## Tuning the band gap of BSb (zinc blende) by share of Sb replaced by As

The share of Sb replaced by As that brings the band gap of BSb (zinc blende) to 0.65 eV ± 0.02 eV is sought, using PBEsol in VASP 6.6.1. Permitted settings for the runs are 0, 25, 50, 75 and 100 %. Intermediate values are not available.

The first run, at 50 %, gives 0.73 eV.
Above target, direction unknown. Next run at 25 %: 0.72 eV.
The step moved toward the target but fell short, so 0 % is next: 0.65 eV.
The target is met within the tolerance, which ends the search.